**TiCu (P4/nmm): the pressure required for a specified Fermi velocity**

The aim was to find the pressure at which the Fermi velocity of TiCu (P4/nmm) reached 3.92 ×10⁵ m/s within 0.01 ×10⁵ m/s. This was determined from rev-vdW-DF2 calculations in Quantum ESPRESSO 7.5. Structural relaxation had been carried out beforehand with PBE, and those structures were used without change. The grid of settings comprised 0, 2, 4, 6 and 8 GPa only.

The initial setting was 6 GPa, giving 3.87 ×10⁵ m/s. A second run was needed to determine the direction, because the value was too low. At 2 GPa it gave 3.77 ×10⁵ m/s. A straight line through the last two runs reached the target at about 8.0 GPa. The nearest available setting was 8 GPa, which gave 3.92 ×10⁵ m/s. The value was within the tolerance, and the search was complete after three runs.